**The surface energy across films that contain indium and a match to the target**

Here is how I searched 11 films that contain indium for a surface energy of 0.47 J/m², to within 0.03 J/m². Each candidate was calculated separately with SevenNet-0 in SevenNet 0.13.0.

The table below lists the mean nearest-neighbour distance of each candidate, which I took from earlier calculations.

```
candidate         crystal structure    film  mean nearest-neighbour distance (Å)
InN(11-20)                 wurtzite   7.1 Å                                2.119
ZrTiInN(11-20)                P-6m2   4.8 Å                                2.309
AlIn2Sb3(100)                 I-4m2   9.1 Å                                2.759
GaIn4As5(100)                  Imm2   6.5 Å                                2.588
ZnInNiSb(11-20)                P3m1   6.4 Å                                2.535
In2Ge2O7(110)                  C2/m  10.6 Å                                1.846
ScInN2(110)                  P4/mmm  11.4 Å                                2.240
GaInSbAs(11-20)                 R3m   4.3 Å                                2.550
Ga2InAs3(010)                  Imm2  18.7 Å                                2.508
AlGaIn3P5(11-20)                R3m   8.1 Å                                2.428
InTe(010)                      C2/m   4.4 Å                                2.929
```

Among films that contain indium, a larger mean nearest-neighbour distance has mostly gone with a lower surface energy in earlier results. I let that steer which candidate to try.

The first crystal I calculated was GaInSbAs(11-20), which gave 0.32 J/m². As the last result was too low, the search moved to a smaller mean nearest-neighbour distance and took Ga2InAs3(010) (2.508 Å), giving 0.47 J/m². That makes this the crystal I was after, matching 0.47 J/m² closely enough.